**Searching crystals that contain indium for a target minimum direct gap**

For 9 crystals that contain indium, the question is which one has a minimum direct gap of 2.0 eV, give or take 0.1 eV. The minimum direct gap of each candidate is calculated in turn with PBE+D4 in VASP.

Earlier calculations give the formation energy for every candidate, as listed here.

\begin{tabular}{lr}
\hline
candidate & formation energy (eV/atom) \\
\hline
AlGaIn2O6 (P-6m2) & -2.101 \\
Ga3InSe4 (P3m1) & -0.507 \\
AlGaIn2S6 (P-6m2) & -0.730 \\
GaInSe3 (R3m) & -0.510 \\
Ga3InSe2S2 (P3m1) & -0.583 \\
GaInS2 (R3m) & -0.624 \\
Ga3InTe2Se2 (P3m1) & -0.376 \\
Ga3InS4 (P3m1) & -0.667 \\
GaInSe2 (R3m) & -0.481 \\
\hline
\end{tabular}

Earlier results for crystals that contain indium show that those with a higher formation energy mostly have a smaller minimum direct gap. This guides the choice of candidates.

A first calculation for Ga3InSe2S2 yields a minimum direct gap of 0.9 eV. With the result too low, AlGaIn2O6 follows, having a lower formation energy of −2.101 eV/atom. It gives 2.1 eV. Here the search is complete. This is the crystal that matches 2.0 eV.